This search looks for the biaxial strain in the (110) plane giving Sn (diamond) a volume per atom of 37.25 Å³, with a tolerance of 0.06 Å³. Each run is a PET-OMat-S calculation in UPET 0.3.1. For reference, the available settings are -0.8, 0, +0.8 and +1.6 %, and no others.

First run at 0 %: 36.83 Å³. +0.8 % was chosen next because stretching a crystal usually gives it more volume and the last value was too low. It comes out at 37.24 Å³. Inside the tolerance, so no further runs are needed. Two runs in all.